To find the biaxial strain in the (0001) plane at which the volume per atom of Ga2PN (P3m1) comes to 15.52 Å³ (within 0.02 Å³), I did a series of PBEsol calculations with VASP 6.6.1. Only -1.5, -1, -0.5 and 0 % are available as settings for these runs.

The first run, at -1.5 %, gave 15.16 Å³. With the current value too low, and given that stretching a crystal usually gives it more volume, the sensible next step was -0.5 %. It produced 15.39 Å³. The last two runs, joined by a straight line, point to roughly +0.07 %. I used 0 %, the closest available, and it gave 15.51 Å³. Since that falls inside the tolerance, no further runs were needed. In total it took three runs.